Goal: find a crystal among 10 crystals that contain tin with an elastic constant C44 of 58.28 GPa ± 3.00 GPa. Each candidate gets its own PBEsol run in VASP.

The table lists the mean nearest-neighbour distance of each candidate, known from previous calculations.

```json
[
  {"candidate": "MgHfZnSnO6", "structure": "R3", "mean nearest-neighbour distance (Å)": 2.01},
  {"candidate": "GeSn2Te2Se", "structure": "P3m1", "mean nearest-neighbour distance (Å)": 2.94},
  {"candidate": "Si9Sn", "structure": "I-4", "mean nearest-neighbour distance (Å)": 2.37},
  {"candidate": "ZnAg2SnS4", "structure": "I-42m", "mean nearest-neighbour distance (Å)": 2.39},
  {"candidate": "AlSnS2F", "structure": "P4/mmm", "mean nearest-neighbour distance (Å)": 2.29},
  {"candidate": "SnO2", "structure": "Pa-3", "mean nearest-neighbour distance (Å)": 2.09},
  {"candidate": "V2SnC", "structure": "P6_3/mmc", "mean nearest-neighbour distance (Å)": 2.24},
  {"candidate": "Ag3Sn", "structure": "Fm-3m", "mean nearest-neighbour distance (Å)": 2.88},
  {"candidate": "Mg4SiSnO8", "structure": "F-43m", "mean nearest-neighbour distance (Å)": 1.87},
  {"candidate": "ZnSnN2", "structure": "R3m", "mean nearest-neighbour distance (Å)": 2.04}
]
```

For crystals that contain tin, previous results show the elastic constant C44 is mostly lower where the mean nearest-neighbour distance is larger. We use this to pick the next candidate.

1. The first run is for MgHfZnSnO6: 83.48 GPa.
2. The result is above the target, so the next candidate should have a larger mean nearest-neighbour distance. Si9Sn has 2.37 Å and comes out at 67.77 GPa.
3. That's too high, so next is a crystal with a larger mean nearest-neighbour distance: ZnAg2SnS4, at 2.39 Å. It gives 26.15 GPa.

Nothing found after three runs. The goal was 58.28 GPa, and the results point to a mean nearest-neighbour distance somewhere between 2.37 Å and 2.39 Å. No candidate left to try sits in that range. The nearest value came from Si9Sn, with 67.77 GPa.